The question: which of 13 crystals that contain cadmium has a formation energy of −0.439 eV/atom, within 0.020 eV/atom? We calculate the formation energy with revPBE+D3(BJ) in SIESTA, one candidate at a time.

Each candidate's mean atomic mass is known in advance, and the table lists it.

```
candidate       structure  mean atomic mass (u)
CsKCd2Cl6           Fm-3m                  61.0
Cd5HgTe3S3             Pm                 103.5
CdSe          zinc blende                  95.7
Cd3Se2S             I-4m2                  87.9
Cd5HgTe2SeS3           Pm                  99.4
ZnCd2Te2Se           P3m1                 104.1
Cd5HgSe3S3             Pm                  91.3
CdHg2Te3             Imm2                 149.4
MgCd2Te2Se           P3m1                  97.2
Cd2SeS                 Cm                  84.0
Cd5HgTeSe2S3           Pm                  95.4
CdTe          zinc blende                 120.0
CdS           zinc blende                  72.2
```

The choice is guided by earlier results for crystals that contain cadmium, in which those with a higher mean atomic mass mostly have a higher formation energy. The first candidate is Cd5HgSe3S3, and its formation energy comes out as −0.540 eV/atom. Since the result is below the target, we pick MgCd2Te2Se, with a higher mean atomic mass of 97.2 u. Result: −0.456 eV/atom. Close enough to −0.439 eV/atom. This crystal is the one we were after.